Of 12 indium-doped crystals, one is sought whose substitution energy comes to 3.327 eV, within 0.300 eV. Each candidate is calculated in turn with PET-OMat-S+D3(BJ) in UPET.

The table gives the change in volume per atom of the candidates, known from earlier calculations.

```json
[
  {"candidate": "ZrHf3O8", "crystal structure": "P-42m", "defect": "In-doped, cell of 48 atoms", "change in volume (%)": 1.35},
  {"candidate": "MgZnGeSnO6", "crystal structure": "R3", "defect": "In-doped, cell of 40 atoms", "change in volume (%)": 1.79},
  {"candidate": "CdSe", "crystal structure": "zinc blende", "defect": "In-doped, cell of 32 atoms", "change in volume (%)": 0.50},
  {"candidate": "ZrO2", "crystal structure": "P4_2/nmc", "defect": "In-doped, cell of 24 atoms", "change in volume (%)": 1.43},
  {"candidate": "SiGe3O8", "crystal structure": "C2", "defect": "In-doped, cell of 24 atoms", "change in volume (%)": 5.02},
  {"candidate": "AlGa5As6", "crystal structure": "P3m1", "defect": "In-doped, cell of 36 atoms", "change in volume (%)": 1.23},
  {"candidate": "Cd2HgSeS2", "crystal structure": "P3m1", "defect": "In-doped, cell of 24 atoms", "change in volume (%)": 0.25},
  {"candidate": "MgZnO2", "crystal structure": "P2", "defect": "In-doped, cell of 32 atoms", "change in volume (%)": 3.87},
  {"candidate": "Zn3SeS2", "crystal structure": "P3m1", "defect": "In-doped, cell of 36 atoms", "change in volume (%)": 1.66},
  {"candidate": "Ga2SeS", "crystal structure": "P-6m2", "defect": "In-doped, cell of 32 atoms", "change in volume (%)": 1.27},
  {"candidate": "BaSi2", "crystal structure": "Pnma", "defect": "In-doped, cell of 24 atoms", "change in volume (%)": 1.77},
  {"candidate": "WS2", "crystal structure": "R3m", "defect": "In-doped, cell of 48 atoms", "change in volume (%)": 1.45}
]
```

For indium-doped crystals, earlier results link a larger change in volume per atom to a higher substitution energy in most cases. The choice of the next candidate follows this trend. The first candidate is In-doped AlGa5As6, with a substitution energy of 0.367 eV. The value is too low. With a larger change in volume per atom of 1.79 %, In-doped MgZnGeSnO6 is next and gives 3.424 eV. This is the crystal that was looked for, and the search stops here.